Locating a chosen minimum direct gap within crystals that contain arsenic

This section describes how I searched 10 crystals that contain arsenic for a minimum direct gap of 1.180 eV (within 0.070 eV), computing the minimum direct gap for each candidate in turn with AM05 in Quantum ESPRESSO. The structures used here are those obtained from an earlier relaxation with PBEsol. The table below gives the known mean atomic mass for every candidate.

| candidate | structure | mean atomic mass (u) |
|---|---|---|
| AsO2 | C2/c | 35.6 |
| CaMg2As2 | P-3m1 | 47.7 |
| NaLi5As2 | P3m1 | 25.9 |
| NaAsTeSe | P3m1 | 76.1 |
| Al2AsP | R3m | 40.0 |
| MgSiAs2 | I-42d | 50.6 |
| InAgAsCl | R3m | 83.3 |
| Ga2AsP | P-4m2 | 61.3 |
| Li3As | P6_3/mmc | 23.9 |
| Al2Ga2InAs5 | R3m | 68.3 |

I picked the next candidate using a trend seen in earlier results for crystals that contain arsenic, where those with a higher mean atomic mass mostly have a smaller minimum direct gap.

For the first candidate, Al2Ga2InAs5, the calculation gives 0.258 eV.

To raise the result, I turned to Al2AsP, which has a lower mean atomic mass of 40.0 u. Its result is 2.156 eV.

The last two results, joined by a straight line, point to a mean atomic mass of about 54.6 u. Among those left, MgSiAs2 is closest, at 50.6 u. It yields 1.149 eV.

This crystal is therefore the one I was looking for.